This search uses PET-OMAD-S+D3(BJ) in UPET to find out at which pressure the density of WMoS4 (P-6m2) comes to 7.150 g/cm³, within 0.020 g/cm³. Runs can be done only at 0, 1.5, 3 and 6 GPa, and at no other settings.

We start at 0 GPa, which gives 6.886 g/cm³. So far the result is too low, and pressure raises the density. That points to 1.5 GPa, and the run there gives 7.015 g/cm³. The last two runs, joined by a straight line, suggest about 3.1 GPa. At 3 GPa, the nearest setting on offer, the result is 7.136 g/cm³. That is within tolerance of the target, so the search stops here after three runs.

Below is a summary of all runs, in the same order in which they were carried out.

<table>
<tr><th>pressure (GPa)</th><th>density (g/cm³)</th></tr>
<tr><td>0</td><td>6.886</td></tr>
<tr><td>1.5</td><td>7.015</td></tr>
<tr><td>3</td><td>7.136</td></tr>
</table>